## Search for a specific formation energy among crystals of space group P-3m1 that contain molybdenum

To find a formation energy of −0.0854 eV/atom, within 0.0200 eV/atom, among 8 crystals of space group P-3m1 that contain molybdenum, I ran PBE calculations in CP2K for one candidate after another.

The volume per atom of each candidate is known from earlier calculations and is listed below.

```
candidate  volume per atom (Å³)
ZrHfMo4N6                  10.8
NbMo2                      16.6
Hf4Mo2BN                   16.0
ZrAlMo4N6                  10.2
Zr4Mo2BN                   16.4
Ti4Mo2BN                   13.6
WMo2                       16.0
WMo3N4                     10.1
```

The choice of the next candidate is guided by earlier results for crystals of space group P-3m1 that contain molybdenum, in which a larger volume per atom mostly coincided with a higher formation energy.

1. The calculation for Hf4Mo2BN, the first candidate, gives −0.4393 eV/atom.
2. The value is too low. Moving to a larger volume per atom, the next candidate was NbMo2, with 16.6 Å³, and it gave −0.0844 eV/atom.

NbMo2 meets the target with −0.0844 eV/atom, after two runs.